**Finding the biaxial strain in the (001) plane that gives Al3CoNi2 (P4/mmm) the wanted mean nearest-neighbour distance**

What we want is the biaxial strain in the (001) plane at which Al3CoNi2 (P4/mmm) has a mean nearest-neighbour distance of 2.4619 Å, give or take 0.0006 Å. To find it, we run PBEsol calculations in VASP 6.6.1. Our options for the calculation are -1, 0, +1 and +2 %. Any answer has to be one of these.

Our first run is at 0 %, and it returns 2.4632 Å. With the value too high, and given that stretching a crystal usually moves its atoms apart, the next setting to try is -1 %. It gives 2.4604 Å. So the search ends without a hit. -1 % and 0 % are neighbours, and 2.4619 Å falls between their results, but neither is within the tolerance. The closer one is 0 %, at 2.4632 Å. A straight line between the two reaches 2.4619 Å at about -0.5 %.